The aim is to find the biaxial strain in the (110) plane that gives Cu2ZnSnSe4 (I-4) a mean nearest-neighbour distance of 2.4590 Å, within 0.0009 Å. This is worked out with a series of calculations using r2SCAN in VASP 6.6.1. Runs are possible at 0, +0.75, +1.5 and +2.25 %, and at no other settings.

At 0 %, the first calculation comes out at 2.4406 Å.

Physics gives a clear hint here, since stretching a crystal usually moves its atoms apart. As the value so far is too low, the next step is +1.5 %, which yields 2.4530 Å.

On a straight line through the last two points, the target sits at about +2.23 %. The closest setting available is +2.25 %, with a result of 2.4594 Å.

With this result inside the tolerance, the search is complete after three runs.